Solution: choosing the biaxial strain in the (001) plane that gives ZnO (rock salt) its wanted density

Question: which biaxial strain in the (001) plane gives ZnO (rock salt) a density of 6.841 g/cm³, within 0.010 g/cm³? It is answered by runs with PBE+D3(BJ) in GPAW. The setting must be one of 0, +1.5, +3 and +4.5 %, as no other runs are possible.

The first run, at +1.5 %, gives 6.749 g/cm³.

Here the value is too low. It is known that stretching a crystal usually lowers its density, so 0 % is chosen next. The run gives 6.841 g/cm³.

Since this lies within the tolerance of the target value, no further runs are needed.